### Crystals of three elements screened for a given minimum direct gap

The question was which of 15 crystals of three elements would give a minimum direct gap of 4.751 eV, with a tolerance of 0.200 eV. Candidates were calculated one after the other with r2SCAN in VASP 6.6.1. Structural relaxation had been carried out earlier with PBE, and the relaxed structures were used as given. Before the search, the mean atomic mass of every candidate was already known. The values are listed here.

| candidate | mean atomic mass (u) |
|---|---|
| MgZnO2 (R3m) | 30.42 |
| HfSiO4 (Pmma) | 45.10 |
| K4BeP2 (R-3m) | 32.48 |
| AlBiO4 (P6_3mc) | 49.99 |
| Al3BN4 (Pm) | 18.47 |
| LaVO4 (I4_1/amd) | 42.31 |
| PbZrO3 (Amm2) | 69.28 |
| CaMgF4 (Pmn2_1) | 23.40 |
| ScInS3 (Cm) | 51.19 |
| LiRhO2 (Fd-3m) | 35.46 |
| La3AlO6 (P3m1) | 53.97 |
| TaSbO5 (Cmmm) | 54.67 |
| Pb5TeS4 (C2/m) | 129.18 |
| ZnCd2Te3 (P6_3mc) | 112.17 |
| SiSn3O8 (R-3) | 42.68 |

Earlier results for crystals of three elements showed that those with a higher mean atomic mass mostly had a smaller minimum direct gap, and this guided the choice of candidates.

MgZnO2 was taken first, and its minimum direct gap came out at 2.117 eV. That was too low, so a crystal with a lower mean atomic mass came next: Al3BN4, whose mean atomic mass was 18.47 u. It gave 4.736 eV. This was the crystal in question, found after two runs.